Search for a target formation energy among crystals that contain germanium

The formation energy of 14 crystals that contain germanium is calculated one candidate at a time, with PBE in Quantum ESPRESSO, until one comes within 0.090 eV/atom of -2.369 eV/atom.

The candidates and their volumes per atom, taken from earlier calculations, are as follows.

| candidate | volume per atom (Å³) |
|---|---|
| PtGe (Pnma) | 16.867 |
| CoGe (P2_13) | 12.418 |
| Pd4SiGe3 (Pm) | 16.195 |
| Ni2PtSi4Ge (P2/m) | 14.784 |
| Sc2SiGeO7 (Cm) | 12.258 |
| ZrSi2GeO8 (I-4m2) | 10.513 |
| La2Ge (P6_3/mmc) | 28.612 |
| GeSnTeS (P4/mmm) | 27.003 |
| Zn2GeO4 (I-42m) | 13.655 |
| Si3Ge4Sn2C (R3m) | 22.285 |
| HfZn4Si2GeN8 (P1) | 11.639 |
| RuGe (CsCl type) | 13.962 |
| SiGeSn2O8 (Pm) | 10.679 |
| BaGaGeH (P3m1) | 21.720 |

Earlier results for crystals that contain germanium show that a larger volume per atom mostly goes with a higher formation energy. This tendency guided the choice of candidates.

For the first candidate, BaGaGeH, the formation energy comes out as -0.510 eV/atom. Since the result is too high, ZrSi2GeO8 is chosen next for its smaller volume per atom of 10.513 Å³. Its calculated value is -2.425 eV/atom. As the result lies within the tolerance, the search ended with this crystal.